Searching crystals of three elements for a wanted band gap

Here we ask which of 10 crystals of three elements comes within 0.200 eV of a band gap of 4.168 eV. Calculations with G0W0@PBEsol in VASP 6.6.1 are run for one candidate after another. For the geometry, we relied on structures that had already been relaxed with PBEsol.

We already know the mean atomic mass of all candidates, as the following table shows.

```
candidate         mean atomic mass (u)
RbScSe2 (R-3m)                      72
ScGaO3 (R3c)                        33
Al2InSb3 (I-4m2)                    89
CdZnS2 (P-4m2)                      60
Ca3CdO4 (Cmmm)                      37
Tl3AsSe3 (R3m)                     132
HfSn2O6 (I4/mmm)                    57
AlIn2As3 (P3m1)                     80
KLaS2 (R-3m)                        61
BaZrO3 (I4/mcm)                     55
```

Among crystals of three elements, a higher mean atomic mass usually goes with a smaller band gap, according to earlier results. This helps us decide which candidate to try next. Starting with Al2InSb3, we find a band gap of 1.443 eV. We are too low, which points to a crystal with a lower mean atomic mass. With 37 u, Ca3CdO4 fits, and it gives 4.168 eV. So this crystal is the one we were searching for, and we can stop here.